Which of 10 films with (100) faces has a surface energy of 1.272 J/m², within 0.030 J/m²? The surface energy is calculated with MACE-MPA-0+D3(BJ) in MACE, one candidate at a time. The following table lists the mean nearest-neighbour distance of the candidates. All values come from earlier calculations.

```
candidate        crystal structure    film  mean nearest-neighbour distance (Å)
MgSnO2(100)                 P4/nmm   9.3 Å                               2.0568
TiSnO4(100)                   Cmmm  10.0 Å                               1.9491
Cs3I2Br(100)                  Cmmm  12.6 Å                               3.7978
Sr4Bi2O(100)                I4/mmm  10.1 Å                               2.8420
ZrS2(100)                   Pca2_1   9.6 Å                               2.4630
GeSnO4(100)                   Cmmm  13.1 Å                               1.9181
SrTiO3(100)                 I4/mcm   8.3 Å                               2.0117
AlIn2Cu3O6(100)               C2/m  14.3 Å                               1.8906
MgBi2O6(100)              P4_2/mnm   4.9 Å                               2.0681
Sr2ZrSnO6(100)                I4/m   8.7 Å                               2.1309
```

For films with (100) faces, a larger mean nearest-neighbour distance mostly goes with a lower surface energy. The search uses this trend to pick candidates.

1. For MgSnO2(100), the first candidate, the surface energy is 0.919 J/m².
2. Too low. The next candidate should have a smaller mean nearest-neighbour distance. GeSnO4(100), at 1.9181 Å, gives 1.289 J/m².

This meets the target of 1.272 J/m², so the search ends here.